Calculations with PBEsol in VASP were used to determine the share of Pd replaced by Ir at which the shear modulus of Pd (fcc) reaches 127.9 GPa, within 10.0 GPa. No settings other than 0, 25, 50, 75 and 100 % were considered in the calculations.

First, a run at 100 % is performed, giving 243.1 GPa. A value that was too high was obtained in the first run, which used one of the two extreme settings. The remaining candidates all lay on one side, and 75 % was taken next. The result was 161.1 GPa. The direction of the last step was correct, but the step was too small. A run at 25 %, further in the same direction, gives 97.2 GPa. The last two runs, joined by a straight line, place the target at about 49 %. At 50 %, the nearest setting available, 133.4 GPa is obtained. This value lies within the tolerance, so the search was concluded after four runs.